Searching crystals that contain indium for a target volume per atom

The task is to find, among 11 crystals that contain indium, a crystal with a volume per atom of 19.9 Å³, to within 0.4 Å³, calculating one candidate at a time with PBEsol in VASP. For every candidate the mean atomic mass is already known, and here it is:

```
candidate,mean atomic mass (u)
AlGaIn2O6 (Imm2),42
GaIn2Sb2N (P3m1),93
LaIn4Bi3O12 (Pm),71
Al4InSb4N (R3m),72
Mg2In2HgSi (Pm),84
AlIn3P4 (Cmce),62
InNi3Sn2 (P6/mmm),88
In2Cu (CdI2 type),98
GaIn3Bi4 (Pmm2),156
GaIn2As2P (I-4m2),80
InCuSe2 (P-4m2),84
```

What guides the choice is a trend in earlier results for crystals that contain indium: where the mean atomic mass is higher, the volume per atom is mostly larger too. Our first pick is LaIn4Bi3O12. It comes out at 13.7 Å³. Since that is too low, In2Cu, with a higher mean atomic mass of 98 u, is next. Result: 20.1 Å³. With that result, close to 19.9 Å³, this crystal is the one the search was looking for.